The task is to pick, from 14 crystals of space group P-6m2 that contain sulfur, one with a minimum optical phonon frequency of 90.7 cm⁻¹, allowing 3.0 cm⁻¹ either way. The minimum optical phonon frequency of each candidate is calculated with r2SCAN+rVV10 in the unnamed code, one at a time. For each candidate, the mean nearest-neighbour distance is known from previous calculations. These values are collected here.

| candidate | mean nearest-neighbour distance (Å) |
|---|---|
| W3MoS8 | 2.4058 |
| GaInSeS | 2.4943 |
| Ni2SeS | 2.4030 |
| WMoS4 | 2.4050 |
| WMoSe2S2 | 2.4670 |
| NbMoS4 | 2.4391 |
| CrMoS4 | 2.3450 |
| Cu2SeS | 2.4849 |
| GaTlSeS | 2.5319 |
| ZrWTe2S2 | 2.6879 |
| InS | 2.5215 |
| NbWS4 | 2.4397 |
| TiNbS4 | 2.4569 |
| ZrMoS4 | 2.4918 |

Among crystals of space group P-6m2 that contain sulfur, earlier results show that the minimum optical phonon frequency is mostly lower when the mean nearest-neighbour distance is larger. This guided which candidate we tried.

The calculation for ZrWTe2S2, the first candidate, gives 21.8 cm⁻¹. That lies below the target, so we move to Cu2SeS, which has a smaller mean nearest-neighbour distance of 2.4849 Å. The calculation gives 92.2 cm⁻¹. With this result the crystal meets the requirement, and the search stops.